## Which of the crystals that contain mercury has the density I was after

Which of 14 crystals that contain mercury has a density of 6.0 g/cm³, within 0.2 g/cm³? I worked through them one at a time with PW91 calculations in SIESTA.

The mean atomic mass is already known for every candidate, as listed below.

```json
[
  {"candidate": "Sr2HgN2 (I4/mmm)", "mean atomic mass (u)": 80.8},
  {"candidate": "Hg5SeS4 (R3m)", "mean atomic mass (u)": 121.0},
  {"candidate": "ZnHgSe2O8 (Pm)", "mean atomic mass (u)": 46.0},
  {"candidate": "HgCdTe2 (R3m)", "mean atomic mass (u)": 142.1},
  {"candidate": "Hg2SeS (R-3m)", "mean atomic mass (u)": 128.1},
  {"candidate": "LiHg (CsCl type)", "mean atomic mass (u)": 103.8},
  {"candidate": "ZnHgSeSO8 (Pm)", "mean atomic mass (u)": 42.1},
  {"candidate": "CdHg4Te5 (I-4m2)", "mean atomic mass (u)": 155.3},
  {"candidate": "ZnHgTeSe (R3m)", "mean atomic mass (u)": 118.1},
  {"candidate": "Hg2AsI (R3m)", "mean atomic mass (u)": 150.8},
  {"candidate": "HgSnS2 (P4/mmm)", "mean atomic mass (u)": 95.9},
  {"candidate": "Hg2AsBr (R3m)", "mean atomic mass (u)": 139.0},
  {"candidate": "Cs2HgPdI3Cl3 (Fmm2)", "mean atomic mass (u)": 106.0},
  {"candidate": "HgPtAs2 (R3m)", "mean atomic mass (u)": 136.4}
]
```

For crystals that contain mercury, earlier results show that those with a higher mean atomic mass mostly have a higher density, so I used that to guide the choice.

For LiHg, my first candidate, the density is 9.9 g/cm³. Since the value is too high, the next choice is ZnHgSeSO8, whose mean atomic mass is lower at 42.1 u. The result is 5.4 g/cm³. A linear estimate from the last two results gives a mean atomic mass of roughly 50.3 u, so I went with ZnHgSe2O8 (46.0 u), the closest left, and got 5.7 g/cm³. The value is too low, so Sr2HgN2 is tried next for its higher mean atomic mass of 80.8 u. It gives 6.6 g/cm³. So the search ends without a result this time. Given what I've computed and the rule I followed, a mean atomic mass between 46.0 u and 80.8 u is what I'd need, but there's no untried candidate left in that range. The value that came closest was that of ZnHgSe2O8, 5.7 g/cm³, and that was after four runs.